### Finding the pressure at which Ti2CO2 (I-4m2) reached a chosen minimum optical phonon frequency

For Ti2CO2 (I-4m2), the pressure was varied to bring the minimum optical phonon frequency to 160.49 cm⁻¹, within 2.00 cm⁻¹. Each run was a PBEsol calculation in VASP. Because runs were possible at 0, 3, 6 and 9 GPa only, the search was restricted to this set of settings.

The first setting tried was 6 GPa, and the result was 142.69 cm⁻¹. The value was below the target. Since one run could not show the direction, a second run was made at 3 GPa, which gave 153.93 cm⁻¹. From a straight line through the two most recent runs, the target lay at about 1.2 GPa. The next run was made at 0 GPa, the nearest available setting, and gave 165.88 cm⁻¹. Although the target of 160.49 cm⁻¹ fell between the results of 0 GPa and 3 GPa, neither of these neighbouring settings came within the tolerance, so the search found no setting. The nearest result was 165.88 cm⁻¹, obtained with 0 GPa. Linear interpolation placed the target at roughly 1.4 GPa.